### Finding the strain along [001] under uniaxial stress that gives BeBrCl (Ima2) a chosen uniaxial stress

Aim: find the strain along [001] under uniaxial stress at which BeBrCl (Ima2) has a uniaxial stress of -0.09 GPa, within 0.02 GPa. Method: PET-OMat-S+D3(BJ), run in UPET. The choice is restricted to -2, -1, +1 and +2 %.

The first run, at -2 %, gives -0.21 GPa. +1 % is tried next because the value so far is too low and more stretching needs more tensile stress. The result is 0.11 GPa.

Drawing a straight line through the last two results puts the target near -0.9 %. At -1 %, the nearest available, the value is -0.09 GPa. This is close enough, and the search ends.